# The pressure required for a target shortest interatomic distance of Sr (fcc)

The task is to find the pressure at which Sr (fcc) has a shortest interatomic distance of 4.17 Å, within 0.03 Å, using PBE in the unnamed plane-wave code. Calculations are available only at the following settings: -1, 0, 0.7, 3, 7.5 and 10 GPa.

A first run is made at 0 GPa. It gives 4.26 Å.

The value so far is too high. Since pressure usually brings the atoms closer together, the next run uses 0.7 GPa, which gives 4.19 Å. This meets the target of 4.17 Å: 0.7 GPa gives 4.19 Å, after two runs.